We look for the strain along [0001] under uniaxial stress at which InSe (R3m) has a density of 5.443 g/cm³, within 0.005 g/cm³, using SevenNet-0+D3(BJ) in SevenNet 0.13.0. We can run the calculations at -3, -2, -1 and 0 %, and at no other settings.

Starting at 0 %, we get 5.406 g/cm³. The current result is too low. We know that stretching a crystal usually lowers its density, so we move to -1 %, and the value there is 5.444 g/cm³. This result is close enough to 5.443 g/cm³, so we stop here. By interpolation, the setting for exactly 5.443 g/cm³ is about -0.97 %.